We screen 11 crystals that contain magnesium for a band gap of 3.761 eV, with a tolerance of 0.100 eV. Each calculation uses LAK in VASP and treats a single candidate. Structural relaxation preceded these calculations and used PBEsol. Each candidate is listed with its known mean atomic mass.

| candidate | structure | mean atomic mass (u) |
|---|---|---|
| Mg4TeSeS2 | Cmmm | 46 |
| Mg2ZnCdS4 | R-3m | 44 |
| MgZn2O3 | Imm2 | 34 |
| Mg2Hg3Se5 | Imm2 | 105 |
| MgAuSb | half-Heusler | 114 |
| MgZn4Se5 | R3m | 68 |
| Mg5ZnO6 | Cmmm | 24 |
| LiMg2Cd3O8 | R3m | 37 |
| Mg2Cd2Te2SeS | Pmm2 | 80 |
| MgZnAgPb | F-43m | 101 |
| LiMg2Ag3 | P-3m1 | 63 |

The choice of candidates follows a trend in earlier results for crystals that contain magnesium. There, a higher mean atomic mass mostly comes with a smaller band gap. Mg2Cd2Te2SeS is calculated first. The result is 1.906 eV. Since the value is below the target, we try LiMg2Cd3O8, with a lower mean atomic mass of 37 u. This gives 0.000 eV. LiMg2Cd3O8 does not follow the trend. Its result moves away from the target, so the mean atomic mass is not the sole guide. The search goes on. Since the value is below the target, we try Mg5ZnO6, with a lower mean atomic mass of 24 u. This gives 3.822 eV. It matches 3.761 eV within the tolerance. The search ends after three runs.